Using UPET at the PET-MAD-S 1.6 level, we looked for a crystal among 10 crystals of space group R3m that contain carbon whose elastic constant C11 is 93.17 GPa, within 7.00 GPa, one calculation at a time. From earlier calculations, the candidates have the following formation energies:

| candidate | formation energy (eV/atom) |
|---|---|
| Zr3HfCN3 | -1.77 |
| GeSn5C2 | 0.59 |
| TiAlWC | -0.46 |
| VWCN | -0.43 |
| Ta2NbWC4 | -0.49 |
| NbSiC2 | -0.02 |
| TiRuCN | -0.59 |
| VSiC2 | -0.08 |
| TiAlCN | -1.03 |
| TaSiC2 | -0.06 |

Among earlier results for crystals of space group R3m that contain carbon, those with a higher formation energy mostly have a lower elastic constant C11, which guides the choice here. We began with TiAlCN, which gives 562.00 GPa. That is too high, so next is a crystal with a higher formation energy: GeSn5C2, at 0.59 eV/atom. It gives 88.78 GPa. This is the crystal sought, so the search ends here.